## Identification of a crystal with the required band gap among crystals of space group R3m that contain phosphorus

Which of 10 crystals of space group R3m that contain phosphorus has a band gap of 1.23 eV, within 0.06 eV? Candidates are calculated one after another with SCAN in VASP 6.6.1.

Values of formation energy already calculated for the candidates are collected in the following table.

```
candidate   formation energy (eV/atom)
AlTlAsP                          -0.23
AlGa2In2P5                       -0.43
NaPCO                            -0.59
Ga5Sb2P3                         -0.25
YAlAsP                           -0.85
B5As2P3                          -0.32
Al4InP5                          -0.65
B5As4P                           -0.17
Al5Sb2P3                         -0.44
InBPN                            -0.28
```

Earlier results for crystals of space group R3m that contain phosphorus show that those with a higher formation energy mostly have a smaller band gap. This is used to guide the choice of candidates. The search starts with InBPN, for which 0.30 eV is obtained. This is too low, so a crystal with a lower formation energy is taken next: NaPCO, with -0.59 eV/atom. It gives 2.76 eV. A straight line through the last two results puts the target at a formation energy of about -0.40 eV/atom. AlGa2In2P5 comes nearest among those left (-0.43 eV/atom) and gives 1.25 eV. With three runs made in total, this crystal is identified as the one sought.